ScGa2InO6 (R3): finding the right biaxial strain in the (0001) plane for a target density

Task: tune the biaxial strain in the (0001) plane until ScGa2InO6 (R3) has a density of 5.75 g/cm³, within 0.01 g/cm³. All runs are MACE-MPA-0 in MACE 0.3.16. The available settings are limited to -1.5, -0.75, 0, +0.75 and +1.5 %, and the answer must be sought among these.

First run at 0 %: 5.83 g/cm³. +0.75 % is the next setting to try, since the current value is too high and stretching a crystal usually lowers its density. It comes out at 5.77 g/cm³. The last step helped but didn't reach the target. Next, +1.5 %, with 5.72 g/cm³. This search ends without a match. The target, 5.75 g/cm³, lies between the results of the neighbouring settings +0.75 % and +1.5 %, and neither is close enough. +0.75 % comes nearest, giving 5.77 g/cm³. A linear estimate puts 5.75 g/cm³ at roughly +1.05 %.